Using PET-OMAD-S+D3(BJ) in UPET, we search for the strain along [0001] under uniaxial stress at which the volume per atom of BaAlBO3F2 (P-62c) equals 11.604 Å³ to within 0.010 Å³. The only settings at which we can run the calculation are -1.5, -0.75, 0, +0.75 and +1.5 %.

The first run, at 0 %, gives 11.659 Å³. We know that stretching a crystal usually gives it more volume. With the current value too high, this points us toward −1.5 %, and the run there gives 11.546 Å³. A straight line through the last two runs reaches the target at about −0.73 %. The nearest available setting is −0.75 %, which gives 11.602 Å³. The result therefore lies close enough to the target of 11.604 Å³, and we stop after three runs.